Mean nearest-neighbour distance screening of crystals that contain yttrium against a target value

Using VASP with PBEsol, the mean nearest-neighbour distance is calculated for candidates from 15 crystals that contain yttrium, one at a time, until one reaches 2.28 Å within 0.04 Å. For each candidate, the mean atomic mass is available in advance, as follows.

```
candidate  structure  mean atomic mass (u)
Y6ScInN8        R-3m                 50.33
YScN2          P-4m2                 40.47
Y5InN6          P2/m                 53.62
YAl3Ru2       P6/mmm                 62.00
YP6            Pm-3m                 39.25
Y3In2Ag        P-3m1                100.70
Y2Se2S         P-6m2                 73.56
YInN2         P4/nmm                 57.94
Y2MgC2         P-6m2                 45.23
YAgSe2          P3m1                 88.68
YZrAg6          R-3m                103.42
YScGaN3         Cmmm                 40.93
YPb2          P6/mmm                167.77
YScGa2N4        R-3m                 41.17
Y4InN5          Immm                 54.05
```

Among crystals that contain yttrium, a higher mean atomic mass has mostly gone with a larger mean nearest-neighbour distance in earlier results. This trend is used to choose which candidate to try.

YZrAg6 is taken first, and its mean nearest-neighbour distance is 2.84 Å. With the value above the target, a candidate with a lower mean atomic mass is needed, and Y2MgC2 (45.23 u) gives 2.31 Å. This crystal is therefore the one being looked for.